# Searching crystals that contain cadmium for a target formation energy

Which of 9 crystals that contain cadmium has a formation energy of -0.4385 eV/atom, within 0.0200 eV/atom? Candidates are calculated one at a time with RPBE+D3 using VASP 6.6.1.

Below is the mean atomic mass of each candidate, known before the search.

| candidate | structure | mean atomic mass (u) |
|---|---|---|
| ZnCdSn2O6 | R3 | 51.1 |
| Al2CdTe4 | I-4 | 96.7 |
| ZnCdGeS4 | Imma | 54.1 |
| ZnCdSiS4 | Imma | 47.7 |
| Zn2Cd2SiGeS8 | C2/m | 50.9 |
| MgZn2CdTe4 | Pm | 97.2 |
| MgZn2CdSe4 | Pm | 72.9 |
| AlGaCdTe4 | I-4 | 102.8 |
| MgZn2CdS4 | Pm | 49.5 |

Candidates are chosen with one trend in mind. In earlier results for crystals that contain cadmium, those with a higher mean atomic mass mostly show a higher formation energy. Candidate one is MgZn2CdSe4. Its calculated formation energy is -0.7733 eV/atom. The last result is too low. A higher mean atomic mass should help, so Al2CdTe4 (96.7 u) is calculated. It gives -0.4712 eV/atom. By a straight line through the last two results, the target lies near a mean atomic mass of 99.3 u. The next candidate is MgZn2CdTe4, with 97.2 u. It gives -0.4861 eV/atom. This goes against the rule of thumb. MgZn2CdTe4 moved the result away from the target. Factors other than the mean atomic mass play a part. With the result below the target, AlGaCdTe4 is selected next for its higher mean atomic mass of 102.8 u. This yields -0.4305 eV/atom. This crystal meets the target. No further candidates were checked.